One at a time, 9 crystals of space group P-6m2 that contain phosphorus are calculated with PBEsol in the unnamed code until one reaches a longitudinal speed of sound of 6.8 km/s, within 0.1 km/s.

The volume per atom of every candidate is known from earlier calculations:

| candidate | volume per atom (Å³) |
|---|---|
| Sr2Au2AsP | 23.268 |
| WP2 | 16.163 |
| Nb2P3 | 16.386 |
| AlInP2 | 22.099 |
| Ta2AsP | 16.219 |
| Mo2SiP | 14.328 |
| K2ZnCdP2 | 25.596 |
| Sr2NiCuP2 | 19.676 |
| Nb2AsP | 16.336 |

Earlier results for crystals of space group P-6m2 that contain phosphorus show that a larger volume per atom mostly goes with a lower longitudinal speed of sound. This guides the choice.

The first run, on Mo2SiP, yields 7.4 km/s. Above the target. Next is Nb2AsP, whose volume per atom is larger at 16.336 Å³, giving 6.8 km/s. This is the crystal the search was looking for.